Screening crystals of four elements for a desired effective hole mass

The aim is to identify which of 12 crystals of four elements has an effective hole mass of 2.0 mₑ, to within 0.1 mₑ. The effective hole mass is calculated with r2SCAN in VASP 6.6.1, one candidate at a time. Structural relaxation had been carried out beforehand with PBEsol, and the resulting structures were used without further change.

For each candidate, the band gap has been determined in previous calculations, as summarised in the table below.

```
candidate    structure  band gap (eV)
Tl2HgSiTe4       I-42m            0.5
La2ScAlO6       P4/mmm            3.4
NaV4SbO12          P-1            1.5
HfSiSn2O8          I-4            3.0
ZrHf2SiO8        I-4m2            4.8
RbNaTiO3          C2/c            4.1
Cd4Te2SeS           Pm            0.6
Ti2GeSnO6        Fm-3m            1.5
Cs2TiCu2Se4   P4_2/mcm            1.5
AlIn2AsP2           Cm            1.5
LaIn2BiO6          R32            2.3
ZnGeBi2O6           R3            3.5
```

Earlier results for crystals of four elements show that those with a larger band gap mostly also have a larger effective hole mass. This tendency guides the choice of candidates here.

As the first candidate, Cd4Te2SeS is calculated, yielding an effective hole mass of 0.3 mₑ. The result is below the target, which points to a crystal with a larger band gap. For HfSiSn2O8, with a band gap of 3.0 eV, the value obtained is 3.0 mₑ. Drawing a straight line through the two most recent results, the target corresponds to a band gap of roughly 2.1 eV. Among the candidates left, LaIn2BiO6, with 2.3 eV, lies closest, and its calculation gives 2.1 mₑ. As this value is within the tolerance of the target, the search is concluded, and this crystal is the one sought.